The question is which of 10 aluminium vacancies has a defect formation energy of 6.4 eV, within 0.2 eV. I calculated candidates one at a time using PBEsol in VASP. I collected the outward shift of the neighbours of the candidates from earlier calculations in this table:

```
candidate    crystal structure                                       defect  mean outward shift of neighbours (Å)
Al3SbAs2                  P3m1   Al vacancy (site 3 of 6), cell of 35 atoms                                -0.114
Al6CoRu3                  P3m1   Al vacancy (site 2 of 6), cell of 29 atoms                                -0.047
AlNi3               Cu3Au type                 Al vacancy, cell of 31 atoms                                -0.039
Al2SbAs                  P-4m2                 Al vacancy, cell of 31 atoms                                -0.308
Ga3AlN4                  P-43m                 Al vacancy, cell of 31 atoms                                 0.225
Ti3Al3Si2C4               P3m1   Al vacancy (site 2 of 3), cell of 47 atoms                                 0.051
Ti4AlGeC2                P-6m2                 Al vacancy, cell of 31 atoms                                 0.003
ZnAl2S4                 spinel                 Al vacancy, cell of 27 atoms                                 0.070
Al4Sb3P                  P-43m                 Al vacancy, cell of 31 atoms                                -0.299
Al3Pt2                   P-3m1  Al vacancy (11-fold site), cell of 29 atoms                                -0.044
```

The choice follows a trend seen earlier among aluminium vacancies, where a larger outward shift of the neighbours mostly goes with a higher defect formation energy. I started with the Al vacancy in Ti3Al3Si2C4, which gives 4.1 eV. To bring the value up I chose the Al vacancy in Ga3AlN4, with a larger outward shift of the neighbours (0.225 Å). It gives 9.3 eV. Linear estimate: outward shift of the neighbours of about 0.128 Å. Nearest candidate left: the Al vacancy in ZnAl2S4 (0.070 Å), result 6.3 eV. This crystal fits the target within the tolerance, and I stopped the search after three runs.